### Finding the right pressure for a chosen change in volume per atom in GeC (R-3m)

The task is to find the pressure at which GeC (R-3m) has a change in volume per atom of −11.0 %, within 0.4 %, using PBE+D3(BJ) calculations in VASP 6.6.1. Here the choice is restricted: a run can be set up at 1.5, 3, 4.5 and 6 GPa, but nowhere else.

The search opens at 1.5 GPa, with a result of −4.5 %. With the first run at a limit of the range and its value too high, the remaining candidates all lie on one side. Trying 3 GPa next gives −8.0 %. By a linear estimate from the last two runs, the target lies near 4.3 GPa. The run at 4.5 GPa, the nearest setting available, gives −10.8 %. Close enough: the search is complete.

Laid out in order, the runs described above look like this.

```
pressure (GPa)  change in volume (%)
1.5                             −4.5
3                               −8.0
4.5                            −10.8
```